For 13 crystals that contain yttrium, the aim was to find one with a linear thermal expansion coefficient at 300 K of 8.25 ×10⁻⁶/K, within 0.30 ×10⁻⁶/K. The linear thermal expansion coefficient at 300 K was obtained one candidate at a time, with PBEsol in VASP. For each candidate the shear modulus was known beforehand from earlier calculations, as shown in the following table.

| candidate | shear modulus (GPa) |
|---|---|
| Y2ScGaN4 (R-3m) | 86.2 |
| YInCu2 (Heusler) | 42.9 |
| LiYTe2 (R-3m) | 22.2 |
| Y4PS3 (Pm-3m) | 59.4 |
| Y3ScPt4Sb4 (P-43m) | 54.6 |
| YTlSe2 (R-3m) | 26.1 |
| Y4P3S (Pm-3m) | 64.9 |
| NaYO2 (R-3m) | 56.2 |
| YRu2P2 (I4/mmm) | 108.7 |
| YTe (WC type) | 38.4 |
| Na3LuY2S6 (C2/m) | 32.7 |
| LuYPt2Sb2 (P-4m2) | 53.9 |
| YP (rock salt) | 61.7 |

Earlier results for crystals that contain yttrium show that those with a higher shear modulus mostly have a smaller linear thermal expansion coefficient at 300 K, and this was used to guide the choice of candidates. The first candidate taken was LuYPt2Sb2, and its linear thermal expansion coefficient at 300 K came out as 9.31 ×10⁻⁶/K. To bring the result down, Y4PS3 was taken next, as its shear modulus of 59.4 GPa is higher. It gave 10.18 ×10⁻⁶/K. Against the rule of thumb, Y4PS3 took the result further from the target. Evidently the shear modulus is not the only thing that matters, and the search went on. To bring the result down, Y4P3S was taken next, as its shear modulus of 64.9 GPa is higher. It gave 9.22 ×10⁻⁶/K. The result exceeded the target, and Y2ScGaN4, whose shear modulus was 86.2 GPa, was chosen for its higher shear modulus. It gave 10.67 ×10⁻⁶/K. The result for Y2ScGaN4 moved away from the target, against the rule of thumb, so the shear modulus is not all that counts. The search was continued. To bring the result down, YRu2P2 was taken next, as its shear modulus of 108.7 GPa is higher. It gave 8.29 ×10⁻⁶/K. This agrees with the target of 8.25 ×10⁻⁶/K within the tolerance, and the search was concluded with this crystal. In total, five runs were made.